At which biaxial strain in the (010) plane does the strain normal to the plane of ZnSiN2 (Pna2_1) come to -0.619 %, to within 0.100 %? This question is addressed through PET-MAD-S 1.6 calculations carried out in UPET. It should be noted that results can be obtained only at -2, -1, +1 and +2 %.

The initial run was made at +2 % and produced -1.275 %.
It is established that a crystal that is stretched in a plane usually gets thinner across it. Given that the value so far is too low, the next setting to examine is -1 %, and its result is 0.699 %.
A straight line through the last two runs reaches the target at about +1.0 %. The nearest available setting is +1 %, which gave -0.670 %.
The search is therefore complete, having required three runs in total.

The table below gives the complete record of runs, arranged in the order in which they were made.

```
strain (%)  normal strain (%)
2                      -1.275
-1                      0.699
1                      -0.670
```